Goal for TaSbO5 (I4mm): find the pressure that gives a band gap of 1.316 eV, to within 0.010 eV. Runs are done in CP2K at the PBE level. We can set up runs at 0, 1.5, 3 and 4.5 GPa and at no other setting.

Run 1, at 0 GPa, yields 1.197 eV.

First run used the outermost setting, and the value was too low. That leaves settings on one side only. Next: 1.5 GPa, which gives 1.309 eV.

Target reached, and the search ends after two runs.